For Sc2AlInN4 (R-3m), we want the strain along [0001] under uniaxial stress that gives an electronic permittivity of 8.485 within 0.005. Calculations with PBEsol in VASP 6.6.1 settle this. Only the settings -2, -1, 0, +1 and +2 % are available for runs.

At 0 %, the first result is 8.518. The value is above the target. Since one run gives no direction, we try -2 % next, which gives 8.482. At -2 %, the result of 8.482 meets the target of 8.485, after two runs.